## La2AlRuO6 (P4/mmm): setting the lattice parameter c by pressure

We want to know at what pressure the lattice parameter c of La2AlRuO6 (P4/mmm) comes to 7.8515 Å, give or take 0.0100 Å. To find out, we run MACE-MPA-0 in MACE 0.3.16. Runs can only be done at the following settings: 0, 4, 8 and 16 GPa.

The first setting is 8 GPa, which gives 7.7974 Å.

The result so far is too low. Since pressure usually shortens the lattice parameters, the next run uses 4 GPa, which gives 7.8465 Å. That falls within the tolerance, so the search is finished.